### Finding a crystal with a wanted maximum zone-centre phonon frequency without LO shift among crystals of three elements

The aim is to find, among 11 crystals of three elements, one with a maximum zone-centre phonon frequency without LO shift of 218.88 cm⁻¹ (tolerance 20.00 cm⁻¹). Each candidate is calculated in turn with PBEsol in GPAW.

Earlier calculations give the volume per atom of each candidate:

| candidate | structure | volume per atom (Å³) |
|---|---|---|
| Ca3BiAs | Pm-3m | 32.57 |
| LiScS2 | P-6m2 | 20.45 |
| LiSbTe2 | R-3m | 27.29 |
| ZrHfC2 | P4/mmm | 12.49 |
| NaNbO3 | P4/mbm | 11.80 |
| YVAl6 | I4mm | 16.77 |
| TiNiSb | half-Heusler | 16.82 |
| TaRuN | P4/nmm | 11.80 |
| TiCoBi | half-Heusler | 17.54 |
| Cu4SO | P-43m | 15.74 |
| NaCu3O2 | R-3m | 14.41 |

Among crystals of three elements, a larger volume per atom has mostly gone with a lower maximum zone-centre phonon frequency without LO shift in earlier results. The choice follows this.

The first candidate is NaNbO3, with a maximum zone-centre phonon frequency without LO shift of 863.06 cm⁻¹. Above the target, hence LiSbTe2 next, whose volume per atom of 27.29 Å³ is larger. Result: 221.86 cm⁻¹. The target, 218.88 cm⁻¹, is met within tolerance, so the search ends with this crystal after two runs.